**Controlling the effective electron mass of Na2HgO2 (I4/mmm) by biaxial strain in the (001) plane**

The question is at which biaxial strain in the (001) plane the effective electron mass of Na2HgO2 (I4/mmm) reaches 0.57 mₑ, within 0.01 mₑ. Calculations with PBEsol in Quantum ESPRESSO 7.5 answer it. Calculations are available only at -4.5, -3, -1.5 and 0 %, so the answer must be chosen from these settings.

The first run, at 0 %, gives 0.65 mₑ. A value above the target at the extreme first setting leaves only the settings on one side. Of these, -3 % comes next and yields 0.59 mₑ.

From a linear estimate based on the last two runs, the target should lie near -4.0 %. The run at -4.5 %, the nearest available setting, gives 0.57 mₑ. The result is within the tolerance, which ends the search after three runs.